**Pressure as a route to a target band gap in BeS (wurtzite)**

Calculations with PBE in VASP serve to find the pressure that brings the band gap of BeS (wurtzite) to 3.50 eV, to within 0.03 eV. Calculations are available only at 0, 5, 10 and 20 GPa, so the answer must be chosen from these settings.

The first run, at 0 GPa, gives 3.71 eV. The opening run, at the outermost setting, returned a value that is too high. The remaining candidates all lie on one side of it, so 5 GPa follows, with a result of 3.52 eV. The result is within the tolerance, which ends the search after two runs.